Tuning the lattice parameter a of Cs2AgBiBr6 (Fm-3m) by pressure

The aim was to find the pressure at which Cs2AgBiBr6 (Fm-3m) attained a lattice parameter a of 10.96 Å within 0.03 Å. Calculations were performed with PBEsol in GPAW. Only the settings 0, 1.5, 3 and 6 GPa were available for the calculations.

The search began at 0 GPa, which gave 11.20 Å.

Because pressure usually shortens the lattice parameters and the last result was too high, the search proceeded to 1.5 GPa. This run gave 11.01 Å.

The last step went in the right direction but not far enough, so the next run was made further on, at 3 GPa. It gave 10.87 Å.

Between 1.5 GPa and 3 GPa, two adjacent settings, the result crossed the target of 10.96 Å without either value falling within the tolerance. The nearest result, 11.01 Å, was obtained with 1.5 GPa. By linear interpolation, the target corresponded to about 2.0 GPa.